**Search over biaxial strain in the (0001) plane for a target strain normal to the plane of AlB2PN2 (P3m1)**

The aim is a strain normal to the plane of -0.44 % for AlB2PN2 (P3m1), within 0.04 %, and the biaxial strain in the (0001) plane needed for it is determined by calculation (PBE, SIESTA). Only the settings -1.5, -0.75, +0.75 and +1.5 % are available for the runs.

A first run was made at -0.75 %, giving 0.27 %. The result so far is too high. Given that a crystal that is stretched in a plane usually gets thinner across it, the appropriate next setting is +0.75 %, and the value obtained with it is -0.22 %.

According to a straight line through the last two points, the target lies at about +1.42 %. A run at the nearest setting, +1.5 %, yielded -0.42 %. This agrees with the target of -0.44 % within the tolerance. The search is therefore completed, after three runs.